Matching a prescribed effective hole mass within a set of crystals that contain oxygen

One at a time, 9 crystals that contain oxygen are calculated with rSCAN in VASP 6.6.1 until one gives an effective hole mass of 0.5 mₑ within 0.1 mₑ.

The table below lists the band gap of each candidate, known from earlier calculations.

```
candidate	structure	band gap (eV)
Si2SnO6	C222	4.017
LiRePb2O6	Fm-3m	1.413
SrHfO3	I4/mcm	4.664
HfSi3O8	C2/m	4.107
BaZrAl2O6	P4/mmm	2.100
Ba4SrO5	I4/m	2.499
Li2MgC2O6	R-3	5.160
Sc2Si2O7	Fd-3m	4.314
TiSnPb2O6	P4/mmm	2.150
```

Among crystals that contain oxygen, a larger band gap has mostly gone with a larger effective hole mass in earlier results. The choice of candidates follows this trend. The first candidate, SrHfO3, gives an effective hole mass of 2.2 mₑ. Since the value is too high, Ba4SrO5 is tried next, having a smaller band gap of 2.499 eV. It yields 1.0 mₑ. The linear estimate for band gap is about 1.597 eV. Of the remaining candidates, LiRePb2O6 (1.413 eV) is nearest and returns 0.5 mₑ. The result matches the target of 0.5 mₑ, so this crystal is the one sought.